Calculations with PBE+D3(BJ) in VASP are used to find out which strain along [11-20] under uniaxial stress brings the volume per atom of Al4TeSeS2 (P3m1) to 24.51 Å³, to within 0.02 Å³. It should be kept in mind that runs are possible only at 0, +1, +2 and +3 %.

A first run is made at 0 %, and it gives 24.28 Å³. At this stage the value is too low. Since stretching a crystal usually gives it more volume, the search moved to +2 %, and the calculation there gave 24.52 Å³. Since this lies within the tolerance, no further runs are needed.